Which of the crystals of space group Pm has the wanted Young's modulus

Which crystal, of 15 crystals of space group Pm, reaches a Young's modulus of 34.61 GPa, within 5.00 GPa? Candidates are calculated singly with SevenNet-0 in SevenNet 0.13.0. Known values of the volume per atom, from earlier calculations:

```
candidate       volume per atom (Å³)
Lu2SiGeO7                     12.928
Ni3Pd2Pt2IrSi4                13.360
Ni3Si2Ge                      12.268
In8Sb3As2P3                   30.845
ScBiSb2Te4Se2                 32.388
AlGaSbAs                      26.720
CoPdPt6Si8                    14.887
Ga3InSb2As2                   28.320
AlIn5P6                       25.422
Ni8Si3Ge5                     13.084
ZrTiNb2Si4                    15.954
Zr2TaWSi4                     16.207
Mg3Zn2CdTe6                   33.058
Ti2TaPd3SiGe2                 15.741
Si2GeSnO8                      9.535
```

For crystals of space group Pm, earlier results link a larger volume per atom to a lower Young's modulus in most cases, which helps pick the next candidate.

For Ni8Si3Ge5, the first candidate, the Young's modulus comes out as 89.50 GPa.

That is too high, so the next candidate has a larger volume per atom: Zr2TaWSi4, at 16.207 Å³. It gives 140.48 GPa.

Zr2TaWSi4 goes against the rule of thumb: its result lies further from the target. The volume per atom alone does not decide. The search goes on. Since the value is too high, Ga3InSb2As2 is tried next for its larger volume per atom of 28.320 Å³. It gives 45.01 GPa.

A straight line through the last two results puts the target at a volume per atom of about 29.640 Å³. In8Sb3As2P3 comes nearest among those left, at 30.845 Å³, and gives 37.00 GPa.

This crystal meets the target of 34.61 GPa, and the search ends after four runs.